The biaxial strain in the (001) plane is varied until the mean nearest-neighbour distance of Ag3Pd3Sn2 (Pmm2) lies within 0.0010 Å of 2.8462 Å. The mean nearest-neighbour distance is obtained with PBE in VASP. Only the settings 0, +1, +2 and +3 % are available for calculation.

The search starts at 0 %, which gives 2.8503 Å.

At the starting setting, which lies at one end of the range, the value came out too high. All remaining candidates lie on one side of this setting. Of these, +1 % was run next. Its result is 2.8464 Å.

The target is met within the tolerance. The search ends with this run.